This search sought the pressure giving BaHfTi2O7 (Imma) a density of 6.65 g/cm³, within 0.03 g/cm³. All runs used MACE-MPA-0 with MACE. Runs were possible only at 0, 4, 8, 12 and 16 GPa.

The first run, at 0 GPa, gave 6.25 g/cm³. The value so far was too low. Since pressure raises the density, the next run used 8 GPa, which gave 6.53 g/cm³. A straight line through the two latest runs gave about 11.4 GPa for the target, so the next run was at 12 GPa, the closest available. It gave 6.66 g/cm³. The tolerance was met at this point, and the search for 6.65 g/cm³ was complete.